# Finding the biaxial strain in the (001) plane that gives TaNbGa6 (P4/mmm) the density I want

To find the biaxial strain in the (001) plane at which TaNbGa6 (P4/mmm) has a density of 9.13 g/cm³ (within 0.04 g/cm³), I ran a series of r2SCAN calculations with VASP. The calculations can only be done at -1.5, 0, +1.5 and +3 %, not at values in between.

Starting at 0 %, the calculation yields 9.21 g/cm³. At this point the result is too high. We know that stretching a crystal usually lowers its density, so the search moves to +3 %, and that run gives 8.80 g/cm³. The target lies between the results at 0 % and +3 %, so the next run is at +1.5 %, in between, and it gives 9.00 g/cm³. The search ends without a match. Between 0 % and +1.5 %, two adjacent settings, the result passes through 9.13 g/cm³, but neither falls within the tolerance. The nearer of the two is 0 %, giving 9.21 g/cm³, and a linear estimate places the target near +0.6 %.